Goal: find the share of As replaced by Sb at which the density of Al3Ga4InAs8 (Pm) reaches 5.104 g/cm³, within 0.020 g/cm³. Calculations with PBEsol in the unnamed plane-wave code answer this. We can run at 0, 12.5, 50, 75 and 100 %, nothing in between.

Starting at 0 %: 4.769 g/cm³. 12.5 % comes next, because the first run, made at an extreme setting, gave too low a value and left settings on one side only. Result: 4.824 g/cm³. A straight line through the last two runs reaches the target at about 76 %. The nearest available setting is 75 %, which gives 5.048 g/cm³. By a straight line through the last two points, the target lies at about 91 %. The run at 100 %, the closest setting available, gives 5.098 g/cm³. Target reached within the tolerance after four runs, so no further runs are needed.